**Determination of the biaxial strain in the (010) plane at which Zn4TeSeS2 (Pmm2) attains a prescribed density**

This problem asks for the biaxial strain in the (010) plane that brings the density of Zn4TeSeS2 (Pmm2) to 4.861 g/cm³, within 0.009 g/cm³. Each run is a MACE-MPA-0 calculation in MACE. Calculations can be carried out only at the following settings: -3, -2, -1 and 0 %.

The first run, at 0 %, gives 4.746 g/cm³. It is known that stretching a crystal usually lowers its density. As the value so far is too low, the next setting lies on the side this indicates, and the run at -1 % gives 4.804 g/cm³.

A linear estimate from the last two results places the target at about -2.0 %. The closest setting available, -2 %, gives 4.861 g/cm³. This result is acceptable within the tolerance, which ends the search.

The table below summarises every run described so far, arranged in the order of execution.

| strain (%) | density (g/cm³) |
|---|---|
| 0 | 4.746 |
| -1 | 4.804 |
| -2 | 4.861 |